Among 13 crystals of space group Pna2_1, a crystal is sought whose band gap equals 4.69 eV, within 0.20 eV. Each candidate is calculated in turn with HSE06@PBE in GPAW. Before these calculations, all structures had been relaxed using PBE.

For all candidates, the mean atomic mass is known already, as listed here.

```
candidate	mean atomic mass (u)
Al2O3	20.39
CdSb2	118.64
CdAs2	87.42
LiGaO2	27.17
GeO2	34.88
MgSiN2	20.10
GaInO3	46.51
LiP5	26.97
LiInS2	46.47
ZnSiN2	30.37
SnO2	50.24
CdP2	58.12
RbAlO2	36.11
```

For crystals of space group Pna2_1, earlier results indicate that the band gap is mostly smaller where the mean atomic mass is higher. This trend guides the choice.

Calculation begins with CdP2, which gives 2.06 eV.

A lower mean atomic mass is needed after this low result, and MgSiN2, at 20.10 u, is calculated next, giving 5.33 eV.

A linear estimate puts the target at a mean atomic mass of about 27.54 u. Of the remaining crystals, LiGaO2 is nearest, at 27.17 u, and it yields 4.82 eV.

This crystal is therefore the one sought, and the search ends.